Crystals that contain manganese: looking for a suitable mean nearest-neighbour distance

I looked for one of 13 crystals that contain manganese with a mean nearest-neighbour distance of 2.4369 Å within 0.0200 Å, calculating the candidates one by one with MACE-MPA-0 in MACE.

Here are the candidates with their mean atomic mass, which we already know:

```json
[
  {"candidate": "Mn6AuIr", "structure": "P-6m2", "mean atomic mass (u)": 89.85},
  {"candidate": "Ba2MnCoO6", "structure": "P4/mmm", "mean atomic mass (u)": 48.45},
  {"candidate": "Mn4CdP4S", "structure": "I4/mmm", "mean atomic mass (u)": 48.81},
  {"candidate": "Mn2Fe3Ni5", "structure": "P2/m", "mean atomic mass (u)": 57.09},
  {"candidate": "MnIr", "structure": "P4/mmm", "mean atomic mass (u)": 123.58},
  {"candidate": "MnNi", "structure": "R-3m", "mean atomic mass (u)": 56.82},
  {"candidate": "MnMoN2", "structure": "P-6m2", "mean atomic mass (u)": 44.73},
  {"candidate": "CaMnS3", "structure": "P6_3mc", "mean atomic mass (u)": 38.24},
  {"candidate": "MnFe2", "structure": "P-3m1", "mean atomic mass (u)": 55.54},
  {"candidate": "MnFe3Pd2Pt2", "structure": "Pmmm", "mean atomic mass (u)": 103.18},
  {"candidate": "Mn3SnC", "structure": "Pm-3m", "mean atomic mass (u)": 59.11},
  {"candidate": "KMn2As2", "structure": "I4/mmm", "mean atomic mass (u)": 59.76},
  {"candidate": "MgTi4MnO8", "structure": "F-43m", "mean atomic mass (u)": 28.48}
]
```

Within crystals that contain manganese, earlier results point to a larger mean nearest-neighbour distance for those with a higher mean atomic mass in most cases, so I used that as a guide.

1. For MnFe3Pd2Pt2, the first candidate, the mean nearest-neighbour distance came out as 2.6699 Å.
2. With the result too high, I turned to KMn2As2, which has a lower mean atomic mass (59.76 u), and obtained 2.6090 Å.
3. Since the result is above the target, I picked CaMnS3, whose mean atomic mass is lower, at 38.24 u. It came out at 2.4380 Å.

So this is the crystal in question, and the search ended after three runs.